Finding the share of Pt replaced by Pd that gives Pt2SiGe (Pmc2_1) a target lattice parameter b

The question addressed here is what share of Pt replaced by Pd gives Pt2SiGe (Pmc2_1) a lattice parameter b of 6.1403 Å, to within 0.0100 Å. Each step is a calculation with PET-MAD-S 1.6, carried out in UPET. The available settings are limited to 0, 25, 50, 75 and 100 %.

A first calculation at 100 % returns 6.2501 Å.

The first run used a setting at one end of the available range, and its value was too high. Only settings on one side therefore remain, and the next is 50 %, which gives 6.1427 Å. The value is accepted, being within the tolerance, and the search ends.